### Mean nearest-neighbour distance among crystals that contain aluminium

This section looks for a mean nearest-neighbour distance of 2.151 Å, to within 0.030 Å, among 16 crystals that contain aluminium. The mean nearest-neighbour distance of each candidate is computed separately with LDA in VASP.

Each candidate's mean atomic mass is known beforehand and is given here.

| candidate | structure | mean atomic mass (u) |
|---|---|---|
| ZrAlPb2 | Pmma | 133.15 |
| AlIn4Sb2P3 | Cm | 82.27 |
| ZrHfAl4C5 | R3m | 39.79 |
| GaAlP2 | R3m | 39.66 |
| YScAlN3 | Imm2 | 33.81 |
| LuAlGa2S6 | R3 | 53.38 |
| Sc2AlGa3N6 | C2/m | 34.18 |
| NbAlCo2 | P4/mmm | 59.44 |
| Al3Ga2Sb5 | R3m | 82.92 |
| AlCo2Ag | P4/mmm | 63.18 |
| Al4Ni8BiSb3 | Cm | 71.98 |
| AlGaB3P3N2 | Cm | 25.01 |
| Al6Co2Ni | P-3m1 | 37.61 |
| Al4PN3 | P3m1 | 22.62 |
| GaAlN2 | P-6m2 | 31.18 |
| LaYAl2O6 | P-3m1 | 37.78 |

For crystals that contain aluminium, earlier results indicate that the mean nearest-neighbour distance is mostly larger where the mean atomic mass is higher. The choice of candidates follows this.

The first candidate is LuAlGa2S6, with a mean nearest-neighbour distance of 2.387 Å.

The result exceeds the target. The next candidate therefore has a lower mean atomic mass: YScAlN3 (33.81 u), which gives 2.138 Å.

This result lies within the tolerance, so this crystal is the one looked for.